Among 14 crystals of space group R3m, one with a minimum direct gap of 2.40 eV, within 0.09 eV, is sought. Calculations use TASK in VASP, for one candidate at a time. Before these calculations, the structures were relaxed with a different method, r2SCAN. The table below gives the known mean atomic mass of each candidate.

<table>
<tr><th>candidate</th><th>mean atomic mass (u)</th></tr>
<tr><td>KNbO3</td><td>36</td></tr>
<tr><td>IrHS2</td><td>64</td></tr>
<tr><td>Al7As3P4</td><td>38</td></tr>
<tr><td>Ga7As3P4</td><td>60</td></tr>
<tr><td>AlHgSbS</td><td>95</td></tr>
<tr><td>CdO</td><td>64</td></tr>
<tr><td>Ga2In5P7</td><td>66</td></tr>
<tr><td>InAlSb2</td><td>96</td></tr>
<tr><td>Sc2AlIn2N5</td><td>42</td></tr>
<tr><td>Sc2GaIn2N5</td><td>46</td></tr>
<tr><td>ZnAlSbS</td><td>62</td></tr>
<tr><td>ZnO</td><td>41</td></tr>
<tr><td>In7As3P4</td><td>82</td></tr>
<tr><td>CuSiAsS</td><td>50</td></tr>
</table>

Earlier results for crystals of space group R3m show that those with a higher mean atomic mass mostly have a smaller minimum direct gap. This guides the choice of candidate.

We start with KNbO3. The calculated minimum direct gap is 4.10 eV. This is too high. So a crystal with a higher mean atomic mass is next: Ga2In5P7, with a mean atomic mass of 66 u. It gives 1.44 eV. Since the result is too low, CuSiAsS comes next. Its mean atomic mass of 50 u is lower. The calculation gives 1.15 eV. The result for CuSiAsS moved away from the target. This goes against the rule of thumb. So the mean atomic mass is not all that counts. The search goes on. Since the result is too low, Al7As3P4 comes next. Its mean atomic mass of 38 u is lower. The calculation gives 3.14 eV. A straight line through the last two results puts the target at a mean atomic mass of about 42 u. Of the crystals left, Sc2AlIn2N5 comes nearest, with 42 u. It gives 2.43 eV. This is the crystal that was sought.